Search over number of layers for a given band gap of Sn2SeS (Pmc2_1)

The runs below seek the number of layers at which Sn2SeS (Pmc2_1) has a band gap of 1.17 eV, within 0.06 eV. All of them were carried out with GLLB-SC in GPAW. The calculations start from crystal structures that had previously been relaxed with r2SCAN+rVV10. Calculations in this data set can be run only at 1, 2, 3 and 4 layers, and no intermediate settings are available.

Starting at 2 layers, the value obtained is 1.57 eV. The value is above the target. Since one run alone does not tell in which direction to go, a second one follows at 4 layers, giving 1.14 eV. That result lies close enough to the target of 1.17 eV, and no further runs were needed.